## Share of Sn replaced by Ge as a route to a target lattice parameter a in ZnCdSn2O6 (R3)

Calculations with PBE in CP2K are used to find at which share of Sn replaced by Ge the lattice parameter a of ZnCdSn2O6 (R3) comes to 5.5103 Å, within 0.0200 Å. Runs could be performed at 0, 25, 50 and 100 % and at no other settings.

To begin with, a run at 100 % gives 5.1503 Å.

With the first run placed at the extreme end of the range and its result too low, the search could only move in one direction. 25 % was therefore tried next, giving 5.4274 Å.

By a linear estimate from the last two runs, the target lies at about 3 %. At 0 %, the nearest setting available, the value is 5.5113 Å.

The result falls within the tolerance, which concluded the search.